**Reaching a chosen density in AlInAsP (Pmm2) by adjusting pressure**

The question here concerns AlInAsP (Pmm2): what pressure brings its density to 4.284 g/cm³, give or take 0.004 g/cm³? Calculations with PBE+D3(BJ), carried out in Quantum ESPRESSO, provide the answer. The settings available for the runs are limited to 0, 0.5, 1 and 1.5 GPa.

The first run, at 1 GPa, gives 4.343 g/cm³.

The result up to this point is too high. It is known that pressure raises the density, so the setting has to be shifted accordingly, and with 0 GPa the calculation gives 4.282 g/cm³. This meets the target of 4.284 g/cm³ within the tolerance, and so the search is finished.